### Nb3AlPtMo3 (R3) and the strain along [0001] under uniaxial stress needed for a target volume per atom

To find where the volume per atom of Nb3AlPtMo3 (R3) comes to 16.46 Å³, within 0.01 Å³, we vary the strain along [0001] under uniaxial stress and calculate each setting with PBE in GPAW. We can compute the crystal only at -2, -1, 0, +1 and +2 %.

The search opens at +2 % with a result of 16.51 Å³. So far the result is too high, and physics points the way: stretching a crystal usually gives it more volume. The search therefore tries 0 % and obtains 16.41 Å³. Fitting a straight line to the last two runs, we expect the target at about +1.0 %. The run at +1 %, the nearest setting, returns 16.46 Å³. This result lies close enough to the target of 16.46 Å³, and the search ends after three runs.